Search for a target formation energy among crystals that contain barium

The formation energy of 16 crystals that contain barium is calculated one candidate at a time, with PBE in the unnamed plane-wave code, until one comes within 0.10 eV/atom of -3.05 eV/atom. Values of volume per atom from earlier calculations are available for all candidates and are given below.

| candidate | volume per atom (Å³) |
|---|---|
| Ba2TiPbO6 (P4/mmm) | 14.67 |
| BaSrZr2O6 (P4/mmm) | 14.81 |
| Ba2TaAlO6 (Fm-3m) | 12.95 |
| BaCaSn2O6 (P4/mmm) | 13.97 |
| Ba2ZnMoO6 (Fm-3m) | 13.68 |
| BaMnBiAs (I4/mmm) | 28.91 |
| BaSr2Zr2SnO9 (Cmmm) | 14.50 |
| Ba3LaRu2O9 (P6_3/mmc) | 15.60 |
| BaMgCd4Sb4 (P2/m) | 30.45 |
| Ba2ZrTiO6 (P4mm) | 14.10 |
| Ba2ZnCdSe2O2 (Pm) | 24.13 |
| BaSrPd4Bi4 (C2/m) | 27.26 |
| BaSrHfPbO6 (F-43m) | 15.24 |
| Ba2TiTaO6 (P4/mmm) | 13.56 |
| Ba3Sn2O7 (I4/mmm) | 15.92 |
| Ba4Zn3CdSe4O4 (Pm) | 23.56 |

The choice was guided by a trend found in earlier results for crystals that contain barium: where the volume per atom is larger, the formation energy is mostly higher as well.

Starting with BaSrHfPbO6, the calculated value is -2.46 eV/atom. To lower the result, a candidate with a smaller volume per atom is selected: Ba2TaAlO6 (12.95 Å³), giving -2.99 eV/atom. As the result lies within the tolerance, the search ended with this crystal.